For AlGaIn2O6 (R3), the biaxial strain in the (0001) plane was sought at which the band gap equalled 2.00 eV to within 0.02 eV. The band gap was calculated with PBEsol using VASP 6.6.1. The calculations were restricted to -2, -1, 0, +1 and +2 %, and no other settings were available.

A first calculation was carried out at 0 % and gave 2.12 eV.

The value was above the target. To establish the direction of change, a second run was made at +2 %, and it gave 1.86 eV.

Drawing a straight line through the two most recent results gave an estimate of about +0.9 %. At +1 %, the nearest setting available, the value was 2.00 eV.

With 2.00 eV at +1 %, the target of 2.00 eV was met. In total, three runs were made.